Finding the biaxial strain in the (0001) plane that gives BN (P6_3/mmc) a chosen mean nearest-neighbour distance

For BN (P6_3/mmc), the question is which biaxial strain in the (0001) plane gives a mean nearest-neighbour distance of 1.455 Å within 0.003 Å. It is answered with rVV10 calculations, run in Quantum ESPRESSO 7.5. Calculations can be run only at the settings -2, -1, 0, +1 and +2 %, so the answer has to be taken from among these values.

Starting at -1 %, the calculation gives 1.441 Å. It is known that stretching a crystal usually moves its atoms apart. As the value obtained so far is too low, the search moves to 0 %, and the result there is 1.455 Å. The result lies within the tolerance, and the search stops here.